This section describes a search among 15 crystals of three elements for a minimum direct gap of 3.863 eV, with a tolerance of 0.300 eV. Calculations are performed with rSCAN in VASP, one candidate at a time. For each candidate, the formation energy obtained in earlier calculations is shown below.

```
candidate,formation energy (eV/atom)
ZrSiC2 (R3m),-0.10
SiCO4 (P2_1),-1.97
Mg3SeS2 (P3m1),-1.59
HfPbO3 (cubic perovskite),-2.84
Zr2HfO6 (P-3m1),-3.80
LiBF4 (P-43m),-3.14
Ge3Sn3N8 (R-3m),0.04
ScAlO3 (R3c),-3.60
CdSnP2 (P-4m2),-0.15
Ba4CdO5 (I4/m),-2.43
Ga4SbAs3 (P-43m),-0.37
ZrSnO4 (Pnc2),-2.82
Ba2AsCl (R-3m),-1.98
Pb2SeS (P4/mmm),-0.68
LaScO3 (P3m1),-3.66
```

Earlier results for crystals of three elements show that those with a higher formation energy mostly have a smaller minimum direct gap. This is used to guide the choice of candidates.

The calculation of Ba4CdO5 is carried out first and gives 2.638 eV. The last result falls short of the target. A candidate with a lower formation energy is therefore calculated: LiBF4 (-3.14 eV/atom), which yields 10.415 eV. Drawing a straight line through the last two points, the target should sit near a formation energy of -2.54 eV/atom. ZrSnO4 is nearest among those left, with -2.82 eV/atom, and comes out at 3.795 eV. This is within the tolerance around the target of 3.863 eV, so this crystal is the one sought. The search is ended after three runs.